Among 14 films that contain nitrogen, one with a density of states near the Fermi level of 0.934 states/eV per atom (tolerance 0.030 states/eV per atom) is sought. Candidates are calculated one by one using PBE in VASP 6.6.1. Table of mean nearest-neighbour distances for all candidates, taken from earlier calculations:

```
candidate,crystal structure,film,mean nearest-neighbour distance (Å)
CrN(11-20),WC type,9.4 Å,1.9708
ZrHfN2(110),P4/mmm,6.9 Å,2.2188
Hf5CN4(001),I4/m,4.6 Å,2.2096
GdTiN2(001),–,"10 Å, Ti at the surface",2.0620
Ga2SbN(110),–,"9 Å, N at the surface",2.2154
HfN(001),rock salt,13.6 Å,2.2141
HfTiCN(110),P4/mmm,6.8 Å,2.1636
TiMoN(100),I-4m2,8.5 Å,2.0510
ZrN(110),rock salt,11.4 Å,2.2231
Zr2TiN3(110),I4/mmm,4.5 Å,2.1633
MoN(11-20),WC type,7.2 Å,2.1219
Ti2CN(110),P4/mmm,6.4 Å,2.0938
Ti2Mo2CN(100),Imm2,4.2 Å,2.0421
Ta2N(10-10),CdI2 type,5.4 Å,2.0994
```

Earlier results for films that contain nitrogen show that those with a larger mean nearest-neighbour distance mostly have a lower density of states near the Fermi level. This guides the choice of candidates.

Run 1: ZrHfN2(110), 0.370 states/eV per atom. Below target. The next candidate, Ti2Mo2CN(100), has a smaller mean nearest-neighbour distance of 2.0421 Å and returns 0.725 states/eV per atom. The value falls short of the target. Next is CrN(11-20), which has a smaller mean nearest-neighbour distance (1.9708 Å). Result: 0.932 states/eV per atom. CrN(11-20) meets the target with 0.932 states/eV per atom, after three runs.